# Search over biaxial strain in the (0001) plane for a target volume per atom of Mg10ZnPb (P-62m)

The question here is at which biaxial strain in the (0001) plane the volume per atom of Mg10ZnPb (P-62m) comes within 0.03 Å³ of 22.26 Å³. I answered it with PBEsol calculations in VASP 6.6.1. My runs can be set up at -0.75, 0, +0.75 and +1.5 % and nowhere else.

A first calculation at 0 % gives 22.07 Å³. The current value is too low. From physics, stretching a crystal usually gives it more volume. The next setting is therefore +1.5 %, and there the value is 22.48 Å³. A straight line through the two latest runs points to about +0.70 %. The nearest available setting is +0.75 %, where I obtained 22.25 Å³. With this result the search is finished, after three runs in total.

The table below lists all runs described above, in the order in which I made them.

| strain (%) | volume per atom (Å³) |
|---|---|
| 0 | 22.07 |
| 1.5 | 22.48 |
| 0.75 | 22.25 |